Searching among crystals that contain carbon for a given bulk modulus

Among 16 crystals that contain carbon, which one has a bulk modulus equal to 143.90 GPa, to within 8.00 GPa? We answer this by calculating the bulk modulus of candidates in turn, using PET-MAD-S 1.6 in UPET. From earlier calculations, the formation energy of each candidate is already known, as listed below.

```json
[
  {"candidate": "Si4GeC5 (I-4m2)", "formation energy (eV/atom)": -0.201},
  {"candidate": "Si7SnC8 (Pm)", "formation energy (eV/atom)": -0.135},
  {"candidate": "WSiC2 (P-4m2)", "formation energy (eV/atom)": 0.365},
  {"candidate": "SiSnC2 (P3m1)", "formation energy (eV/atom)": 0.371},
  {"candidate": "ZrWC2 (Pmm2)", "formation energy (eV/atom)": -0.254},
  {"candidate": "TaNb2CN2 (Imm2)", "formation energy (eV/atom)": -1.031},
  {"candidate": "Hf4SiC3 (P6_3/mmc)", "formation energy (eV/atom)": -1.020},
  {"candidate": "GePb5C2 (R3m)", "formation energy (eV/atom)": 0.795},
  {"candidate": "TaNb3C4 (Cmmm)", "formation energy (eV/atom)": -0.706},
  {"candidate": "NbV2Mo2C5 (I4/mmm)", "formation energy (eV/atom)": -0.305},
  {"candidate": "TiVC2 (P4/mmm)", "formation energy (eV/atom)": -0.802},
  {"candidate": "LuYP4C4 (P4/m)", "formation energy (eV/atom)": 0.229},
  {"candidate": "Hf3MoC4 (R-3m)", "formation energy (eV/atom)": -0.841},
  {"candidate": "Ta3Nb3C2N (P3)", "formation energy (eV/atom)": -0.794},
  {"candidate": "Zr2NbMo2C5 (I4/mmm)", "formation energy (eV/atom)": -0.492},
  {"candidate": "Zr2RuC (P6_3/mmc)", "formation energy (eV/atom)": -0.604}
]
```

Previous results for crystals that contain carbon suggest that a higher formation energy generally accompanies a lower bulk modulus. The choice of candidate is guided by this.

The search opens with TiVC2, which gives 222.45 GPa. That is too high, so we turn to a crystal with a higher formation energy: Si7SnC8, whose formation energy is −0.135 eV/atom. It gives 201.53 GPa. The result is above the target. The next candidate should have a higher formation energy, and SiSnC2, at 0.371 eV/atom, gives 172.54 GPa. To bring the value down, we move to GePb5C2, whose formation energy of 0.795 eV/atom is higher. Its result is 39.19 GPa. The search closes without a result. Both the rule used to choose candidates and the values computed so far point to a formation energy in the interval from 0.371 eV/atom to 0.795 eV/atom, and no candidate left untested lies in it. Of the crystals examined, SiSnC2 came closest, at 172.54 GPa.